Dependence of the volume per atom of AlGaSbAs (R3m) on biaxial strain in the (0001) plane

At which biaxial strain in the (0001) plane does AlGaSbAs (R3m) reach a volume per atom of 27.36 Å³, within 0.05 Å³? This is determined by calculations with PBE in GPAW 26.7.0. No runs are provided outside the set -0.8, 0, +0.8 and +1.6 %.

The first run, at 0 %, gives 26.72 Å³.

Value so far: too low. Physically, stretching a crystal usually gives it more volume. The search therefore moves to +0.8 %, with the result 27.04 Å³.

A linear estimate based on the last two runs gives +1.60 %. The closest available setting is +1.6 %. It yields 27.38 Å³.

With 27.38 Å³ at +1.6 %, the target of 27.36 Å³ is met after three runs.